## Selecting from crystals of space group P-43m that contain arsenic by lattice parameter a

Here we search 14 crystals of space group P-43m that contain arsenic for a lattice parameter a of 5.9691 Å within 0.0500 Å. We run LDA calculations in Quantum ESPRESSO 7.5, one candidate after the other. To guide the search we use the mean atomic mass, already known for each candidate and listed below.

| candidate | mean atomic mass (u) |
|---|---|
| GaIn3As4 | 89.23 |
| Al4AsP3 | 34.47 |
| Ga4AsP3 | 55.84 |
| Al4As3N | 43.34 |
| Ga4Sb3As | 89.89 |
| Li4Zn4As3P | 45.42 |
| Mg4Ag4Sb3As | 80.74 |
| Al4SbAs3 | 56.81 |
| Li4Zn4AsP3 | 38.09 |
| Al4As3P | 45.46 |
| Al4Sb3As | 68.52 |
| Al4AsN3 | 28.11 |
| Ga4As3P | 66.83 |
| Al3AsN4 | 26.49 |

The search is guided by a trend seen in earlier results for crystals of space group P-43m that contain arsenic, where a higher mean atomic mass mostly goes with a larger lattice parameter a. Our first calculation is for Ga4AsP3, with a result of 5.4429 Å. That is too low, so we turn to a crystal with a higher mean atomic mass: Mg4Ag4Sb3As, with 80.74 u. It gives 6.3380 Å. From the last two results, a straight line suggests a mean atomic mass of roughly 70.48 u. Among the candidates still open, Al4Sb3As is closest with 68.52 u. It gives 5.9881 Å. This crystal is the one we were looking for, since its result lies within the tolerance of the target.